**Finding a crystal with a given effective hole mass among crystals of four elements**

Goal: among 12 crystals of four elements, find one whose effective hole mass is 1.773 mₑ within 0.030 mₑ. Method: r2SCAN+D3(BJ) calculations in GPAW, one candidate after another. The structures used here are not relaxed with the same method. They were relaxed earlier with r2SCAN. From earlier calculations, the minimum direct gap of every candidate is already known:

```
candidate,minimum direct gap (eV)
CsCdIBr2 (P4/mmm),1.24
Al2Ga4As3P3 (Pm),1.71
Al6SbAs3P2 (P3m1),0.95
Zn2Al3InO8 (R-3m),3.62
CsGeIBr2 (P4/mmm),0.55
AlGa2In3P6 (Cm),1.41
Rb2AgSbCl6 (Fm-3m),2.66
CsPbIBr2 (P4/mmm),1.73
CsHgAs3O6 (R3),2.31
AlGaIn2N4 (Cm),1.13
AlGaIn2Sb4 (Cm),0.38
AlGaIn2As4 (Cm),0.71
```

Earlier results for crystals of four elements show that those with a larger minimum direct gap mostly have a larger effective hole mass. This rule guides the choice of the next candidate.

Starting with CsGeIBr2, we obtain 0.059 mₑ.

The value is short of the target, so a crystal with a larger minimum direct gap comes next. For Zn2Al3InO8, with 3.62 eV, the result is 1.771 mₑ.

The value is within the tolerance. This crystal is therefore the one sought, and the search ends after two runs.